Adjustment of biaxial strain in the (100) plane to obtain a given in-plane stress in TiTaN (P4/nmm)

This section determines the biaxial strain in the (100) plane at which the in-plane stress of TiTaN (P4/nmm) reaches −2.75 GPa, within 0.30 GPa. The question is answered by calculations with PBE in the unnamed code. Results can be obtained at -1, -0.5, +0.5 and +1 %, and at no other settings.

An initial calculation at −0.5 % yields −1.42 GPa. The result so far is too high. The relation that more stretching needs more tensile stress determines the side on which the search continues, and the calculation at −1 % yields −2.66 GPa. The value falls within the accepted tolerance, which brings the search to an end after two runs.